## Finding a crystal among crystals that contain carbon that has the wanted elastic constant C13

We looked for a crystal with an elastic constant C13 of 176 GPa, give or take 5 GPa, among 14 crystals that contain carbon. Candidates were calculated one by one with MACE-MPA-0 in MACE 0.3.16.

The table below lists the formation energy of each candidate, as found in earlier calculations.

```
candidate    structure  formation energy (eV/atom)
Ti3Al2Mo3C4       P3m1                       −0.51
TaRuCN            P3m1                       −0.17
Hf2TiC2N          P3m1                       −1.27
VWC2             P-4m2                        0.15
ScInCdC2         P-4m2                        0.77
NbCrAlC         P6_3mc                       −0.34
Zr3C2         P6_3/mmc                       −0.71
Si5Ge2PbC4          R3                        0.32
ZrHf5C2N4        P-3m1                       −1.55
Ti2WMoC2          P3m1                       −0.50
TaVC             P-3m1                       −0.53
Ta2NbSiC2         I4mm                       −0.32
HfV2CN2           P3m1                       −1.02
NbSi4Ge2C3        P3m1                        0.03
```

In earlier results for crystals that contain carbon, the ones with a higher formation energy have mostly had a lower elastic constant C13. We use this to pick the next candidate. A first calculation for Ta2NbSiC2 gives an elastic constant C13 of 132 GPa. Since that is too low, we pick Zr3C2, whose formation energy is lower at −0.71 eV/atom. Its result is 60 GPa. That went the wrong way: Zr3C2 is further from the target, which shows that the formation energy doesn't decide everything. We carry on. Since that is too low, we pick ZrHf5C2N4, whose formation energy is lower at −1.55 eV/atom. Its result is 175 GPa. So this is the crystal we were looking for.